Candidates are drawn from 12 crystals of four elements, and for each in turn the band gap is calculated with HSE06 in VASP 6.6.1. The aim is a value of 2.677 eV, within 0.200 eV. The calculations start from structures relaxed beforehand with PBEsol. The known mean atomic masses of the candidates are as follows.

| candidate | structure | mean atomic mass (u) |
|---|---|---|
| Cs2ScAgF6 | Fm-3m | 53.26 |
| Si3GeSn2Sb8 | Pm | 97.74 |
| Ta2Sn2Pb4O13 | Imm2 | 77.91 |
| CaCu2GeTe4 | I-4 | 93.77 |
| ScAl2InO6 | P2_1/c | 30.97 |
| ZrTiGe2O6 | Fm-3m | 38.03 |
| K4ZnCd3O6 | P1 | 46.79 |
| Rb4TiPtH12 | P-3m1 | 33.16 |
| AlFeSb2O6 | C2/m | 42.23 |
| NaAgI2O6 | Pc | 48.07 |
| ZnHgSnS4 | I-4 | 73.27 |
| MgZnHgTe3 | P3m1 | 112.18 |

Within crystals of four elements, earlier work shows that a smaller band gap is mostly found together with a higher mean atomic mass, and candidates are chosen accordingly. K4ZnCd3O6 is taken first. Its band gap is 2.176 eV. The result falls short of the target. The next candidate is therefore ZrTiGe2O6, whose mean atomic mass is lower at 38.03 u, and it yields 2.838 eV. With the target of 2.677 eV met within the tolerance, the search ends here, after two runs, with this crystal.